# The minimum direct gap of crystals that contain rubidium and a search for a chosen value

Suppose we want a crystal with a minimum direct gap of 4.78 eV, give or take 0.10 eV, among 9 crystals that contain rubidium. We calculate the minimum direct gap of the candidates one by one with SCAN, using VASP 6.6.1. For each candidate we already know the mean atomic mass, as the following table shows.

```
candidate           structure  mean atomic mass (u)
RbZn2BH2O3                R32                  30.8
Rb2TeI6                 Fm-3m                 117.8
RbZn2BBr2O3               R32                  48.3
Rb2O             antifluorite                  62.3
Rb2TeCl6                Fm-3m                  56.8
RbPbBr3                  Pnma                 106.5
Rb2PbCl6                Fm-3m                  65.6
RbPbBr3      cubic perovskite                 106.5
RbCl                rock salt                  60.5
```

Our choice was guided by earlier results for crystals that contain rubidium, which show that those with a higher mean atomic mass mostly have a smaller minimum direct gap.

First we calculate Rb2TeCl6, which gives 2.89 eV. The result is below the target. Following the rule of thumb, we turn to a lower mean atomic mass and try RbZn2BH2O3 (30.8 u), which gives 4.78 eV. With this result the crystal meets the requirement, and the search stops.